Which of 13 films that contain magnesium has a minimum direct gap of 2.62 eV, within 0.10 eV? Candidates are calculated one at a time with HSE06 in the unnamed plane-wave code. The table lists the mean nearest-neighbour distance for each candidate, taken from earlier calculations.

| candidate | crystal structure | film | mean nearest-neighbour distance (Å) |
|---|---|---|---|
| BaMgF4(010) | Cmc2_1 | 14.6 Å | 2.08 |
| Mg2SbN3(100) | Cmc2_1 | 5.1 Å | 1.98 |
| MgSn2Pb2Se5(100) | Imm2 | 8.3 Å | 2.71 |
| MgGeO3(10-11) | R-3 | 12.3 Å | 1.86 |
| Mg2Zn2HgSe5(100) | I-4m2 | 4.1 Å | 2.44 |
| MgAg2GeTe4(100) | I-42m | 12.7 Å | 2.64 |
| MgTiO3(11-20) | R3c | 10.1 Å | 1.87 |
| MgZnTe2(110) | I-42d | 11.1 Å | 2.66 |
| Mg2Zn3TeSe4(11-20) | R3m | 6.2 Å | 2.47 |
| Mg2CdHgTe4(11-20) | P3m1 | 6.9 Å | 2.76 |
| MgHgS2(010) | Cm | 8.2 Å | 2.42 |
| Mg6Se5S(010) | C2/m | 5.7 Å | 2.62 |
| MgCN2(11-20) | P6_3/mmc | 4.9 Å | 1.43 |

In earlier results on films that contain magnesium, mean nearest-neighbour distances and minimum direct gaps mostly move in opposite directions, a larger mean nearest-neighbour distance going with a smaller minimum direct gap. The search relies on this.

The first candidate is BaMgF4(010), with a minimum direct gap of 8.57 eV.

Since the value is too high, the next candidate is Mg2CdHgTe4(11-20), whose mean nearest-neighbour distance is larger (2.76 Å). Result: 2.55 eV.

This crystal is the one sought, and the search ends.